**Finding a crystal with a wanted ionisation energy among films with (010) faces**

We are looking for a crystal among 13 films with (010) faces whose ionisation energy is 5.788 eV, to within 0.100 eV. Each candidate is calculated with r2SCAN in VASP 6.6.1, one after the other. Before these calculations, the structures had already been relaxed with PBE.

Earlier calculations already give the band gap for every candidate. These values are collected here.

| candidate | crystal structure | film | band gap (eV) |
|---|---|---|---|
| Pb2O3(010) | P2_1/c | 11.5 Å | 1.1 |
| ZrTiO4(010) | P2_12_12 | 5.1 Å | 3.3 |
| Al3AsP2(010) | Imm2 | 5.9 Å | 0.5 |
| AlGaInP3(010) | Imm2 | 4.0 Å | 2.0 |
| YTaO4(010) | P2/c | 5.5 Å | 5.2 |
| GaIn3Sb4(010) | Cm | 4.6 Å | 1.2 |
| CuAsS(010) | Pnma | 5.7 Å | 1.1 |
| Al2O3(010) | Pnnm | 19.4 Å | 3.8 |
| Zn2Hg3Te4Se(010) | Cm | 4.5 Å | 1.8 |
| SrCO3(010) | Pnma | 10.3 Å | 4.5 |
| Al5SbAs3P(010) | Imm2 | 4.1 Å | 1.7 |
| CuSbSe2(010) | Pnma | 6.1 Å | 0.9 |
| Ga3In2P5(010) | Cm | 8.0 Å | 1.6 |

Within films with (010) faces, earlier results link a larger band gap to a higher ionisation energy in most cases. This relation shapes the choice of candidates. The first candidate is GaIn3Sb4(010), and its ionisation energy comes out as 5.041 eV. Too low. We therefore moved to a larger band gap and took AlGaInP3(010), with 2.0 eV. It yields 5.749 eV. This crystal meets the target within the tolerance, so no further candidates were needed after two runs.